# The electron affinity of sheets that contain gallium and the closest match to a target

Which of 8 sheets that contain gallium has an electron affinity of 4.34 eV, within 0.02 eV? The electron affinity is calculated with PBE in the unnamed code, one candidate at a time.

Each candidate's mean nearest-neighbour distance, as found in earlier calculations, appears in the table below.

```
candidate	mean nearest-neighbour distance (Å)
AlGaSeS	2.3933
GaTe	2.5856
Ga2In2Te2SeS	2.5477
GaCl3	2.3996
GaIn3Te2SeS	2.6143
Al7GaTe2Se2S4	2.3947
GaSbTe2Se	2.6099
GaBiTe2Se	2.6369
```

Earlier results for sheets that contain gallium show that those with a larger mean nearest-neighbour distance mostly have a larger electron affinity. This guides the choice among the candidates. For the first candidate, Al7GaTe2Se2S4, the electron affinity comes out as 3.87 eV. The result is too low. A crystal with a larger mean nearest-neighbour distance follows, GaSbTe2Se at 2.6099 Å, and gives 4.34 eV. This crystal meets the target of 4.34 eV within the tolerance and is the one that was looked for.